### Searching crystals that contain fluorine for a target maximum zone-centre phonon frequency without LO shift

The aim is to find, among 12 crystals that contain fluorine, one with a maximum zone-centre phonon frequency without LO shift of 621.2 cm⁻¹, within a tolerance of 10.0 cm⁻¹. The calculations use SevenNet-0 in SevenNet and are done one candidate at a time. We already have the mean nearest-neighbour distance of every candidate from earlier calculations. These values are:

```
candidate	mean nearest-neighbour distance (Å)
NbNF (Pmn2_1)	2.07
RePbF6 (R-3m)	2.07
Sr2ClF3 (R3m)	2.54
SmYO2F2 (R3m)	2.36
K2CoAgF6 (Fm-3m)	2.15
CuPbOF (P4/nmm)	2.34
TaInN2F2 (P-4m2)	2.08
Cs2LiFeF6 (P-3m1)	2.23
LiMgAlF6 (P-31c)	1.88
SbS2F (P4_2/mmc)	2.42
Cu2SnF6 (P-31m)	2.10
Na2PrTe2F (Cmmm)	2.86
```

For crystals that contain fluorine, earlier results suggest that a larger mean nearest-neighbour distance usually comes with a lower maximum zone-centre phonon frequency without LO shift, and the search follows this. For the first candidate, SmYO2F2, the maximum zone-centre phonon frequency without LO shift comes out as 443.7 cm⁻¹. Since the value falls short of the target, TaInN2F2 was taken next because of its smaller mean nearest-neighbour distance of 2.08 Å. The result is 618.4 cm⁻¹. That is within tolerance: TaInN2F2 gives 618.4 cm⁻¹. The search is finished after two runs.